### Searching crystals of space group P3m1 for a target maximum zone-centre phonon frequency without LO shift

Among 14 crystals of space group P3m1, the one with a maximum zone-centre phonon frequency without LO shift of 427 cm⁻¹, within 20 cm⁻¹, is sought. The maximum zone-centre phonon frequency without LO shift is calculated for one candidate at a time, with PBE in CP2K. Earlier calculations give the following values of bulk modulus for the candidates.

<table>
<tr><th>candidate</th><th>bulk modulus (GPa)</th></tr>
<tr><td>ZnCdHgTe3</td><td>38.0</td></tr>
<tr><td>Cd2TeSe</td><td>38.5</td></tr>
<tr><td>MnZnSO</td><td>85.7</td></tr>
<tr><td>InSbAsN</td><td>62.9</td></tr>
<tr><td>Ge2PbC3</td><td>126.4</td></tr>
<tr><td>RuWC2</td><td>247.0</td></tr>
<tr><td>AlGaInSb3</td><td>42.3</td></tr>
<tr><td>Ge3Sn2Pb3</td><td>34.6</td></tr>
<tr><td>InAlSb2</td><td>41.5</td></tr>
<tr><td>AlInSbP</td><td>52.1</td></tr>
<tr><td>Ga3InSb4</td><td>41.7</td></tr>
<tr><td>Hg4TeSeS2</td><td>41.9</td></tr>
<tr><td>SiSn2Pb</td><td>37.7</td></tr>
<tr><td>Cd3TeSeS</td><td>43.4</td></tr>
</table>

Among crystals of space group P3m1, a higher bulk modulus has mostly been found together with a higher maximum zone-centre phonon frequency without LO shift. The choice of candidates is guided by this.

The first choice is Ga3InSb4, with a result of 230 cm⁻¹. The result is too low. A higher bulk modulus is therefore sought. Ge2PbC3 is chosen (126.4 GPa), and it gives 714 cm⁻¹. From a straight line through the last two results, about 76.2 GPa is expected for the bulk modulus. MnZnSO is nearest among those left, with 85.7 GPa. It gives 430 cm⁻¹. The crystal sought has therefore been found.